**Selecting from crystals of three elements by their entropies at 298 K**

The target is an entropy at 298 K of 44 J/(K·mol of atoms), with a tolerance of 1 J/(K·mol of atoms), and the candidates are 9 crystals of three elements. Their entropy at 298 K is calculated one by one with PET-OMAD-S in UPET. The mean nearest-neighbour distance of each candidate, known from earlier calculations, is listed in the table below.

```
candidate,structure,mean nearest-neighbour distance (Å)
Si2GeSn,P-4m2,2.466
AlB5N6,P31m,1.588
Cd2SeS,P-4m2,2.557
AlInP2,R3m,2.408
ZrSiO,P4/nmm,2.229
RuWGe2,Heusler,2.649
Y2TlAg,Heusler,3.172
ZrMoSi,Pnma,2.582
NaTiS2,R-3m,2.540
```

Earlier results for crystals of three elements indicate that a larger mean nearest-neighbour distance mostly goes together with a higher entropy at 298 K. The choice of candidates was based on this. The first candidate is ZrSiO, and its entropy at 298 K comes out as 21 J/(K·mol of atoms). This is too low, so a crystal with a larger mean nearest-neighbour distance is tried next: Y2TlAg, whose mean nearest-neighbour distance is 3.172 Å. It gives 49 J/(K·mol of atoms). As this is above the target, the next candidate is ZrMoSi, whose mean nearest-neighbour distance of 2.582 Å is smaller. Its calculation yields 25 J/(K·mol of atoms). The value falls short of the target, and the search therefore moves to a larger mean nearest-neighbour distance. For RuWGe2, with a mean nearest-neighbour distance of 2.649 Å, the result is 37 J/(K·mol of atoms). At this point the search comes to an end without a match. Taken together, the results so far and the rule that guided the search place the wanted crystal at a mean nearest-neighbour distance between 2.649 Å and 3.172 Å, yet none of the candidates not yet tried falls in that interval. The closest result was that of Y2TlAg, at 49 J/(K·mol of atoms).